# Searching among magnesium-doped crystals that contain sulfur for a given change in volume per atom

Among 9 magnesium-doped crystals that contain sulfur, we look for one with a change in volume per atom of 3.4 %, within 0.1 %. The change in volume per atom is calculated with SevenNet-0 in SevenNet for one candidate after another.

For each candidate, the table lists the distance to the site's neighbours from earlier calculations.

```
candidate   crystal structure                                                              defect  mean distance to neighbours (Å)
ScAlGaInS6                 R3                                          Mg-doped, cell of 40 atoms                             2.56
Ni3S4                   Fd-3m                                          Mg-doped, cell of 28 atoms                             2.37
PbS                 rock salt                                          Mg-doped, cell of 32 atoms                             2.77
Li4SiGeS6                  Cm                                          Mg-doped, cell of 36 atoms                             2.49
Cd6Se5S                    R3                                          Mg-doped, cell of 24 atoms                             2.60
Zn3CdSeS3                P3m1  Mg-doped, +3% biaxial strain in the (0001) plane, cell of 32 atoms                             2.47
Zn2Cd3HgS6                 Cm                                          Mg-doped, cell of 36 atoms                             2.46
ZnCr2S4                spinel                                          Mg-doped, cell of 28 atoms                             2.42
ZnS               zinc blende                                          Mg-doped, cell of 32 atoms                             2.43
```

Earlier results for magnesium-doped crystals that contain sulfur show that those with a larger distance to the site's neighbours mostly have a smaller change in volume per atom. We use this to guide the choice. We begin with Mg-doped ZnCr2S4, for which the calculation gives 1.3 %. The value lies below the target. Moving to a smaller distance to the site's neighbours, we calculate Mg-doped Ni3S4, whose distance to the site's neighbours is 2.37 Å, and get 3.4 %. This crystal meets the requirement, which completes the search.